We searched for the pressure at which the density of HfO2 (fluorite) equals 11.314 g/cm³ to within 0.020 g/cm³. All runs used MS2 as implemented in GPAW 26.7.0. Runs can be performed at 0, 4, 8 and 12 GPa, and at no other setting.

The initial run at 0 GPa resulted in 10.870 g/cm³. So far the result is too low. It is known that pressure raises the density. The search therefore moves to 4 GPa. There the value is 11.024 g/cm³. A linear estimate from the last two runs places the target near 11.5 GPa. We used the nearest available setting, 12 GPa, and obtained 11.311 g/cm³. The target of 11.314 g/cm³ was met at 12 GPa, with 11.311 g/cm³, after three runs.